From 12 crystals of three elements, a crystal with a band gap of 1.1 eV, within 0.2 eV, was sought. Each candidate was calculated individually with HSE06 in VASP. All crystal structures had been relaxed with PBEsol before these calculations.

Known values of the mean atomic mass for all candidates were as follows.

| candidate | structure | mean atomic mass (u) |
|---|---|---|
| Hg2SeS | Cm | 128.1 |
| Al2InAs3 | P3m1 | 65.6 |
| TiSn3O8 | R-3 | 44.3 |
| Cd2TeSe | R3m | 107.8 |
| BiAsO4 | I4_1/a | 58.0 |
| GaBSb2 | P-4m2 | 81.0 |
| ScGa3N4 | Cm | 38.8 |
| Pb3IF5 | Cmc2_1 | 93.7 |
| MgZnSe2 | R-3m | 61.9 |
| Ti2SiO6 | C222 | 24.4 |
| NaLi3O4 | C2/m | 13.5 |
| SrZrO3 | Imma | 45.4 |

For crystals of three elements, previous results indicated that a higher mean atomic mass was mostly accompanied by a smaller band gap. This trend was used to choose the next candidate.

1. The initial candidate, BiAsO4, gave a band gap of 4.2 eV.
2. The value was above the target. A crystal with a higher mean atomic mass, Cd2TeSe at 107.8 u, was calculated next and yielded 1.1 eV.

With this result, the crystal that was looked for had been found.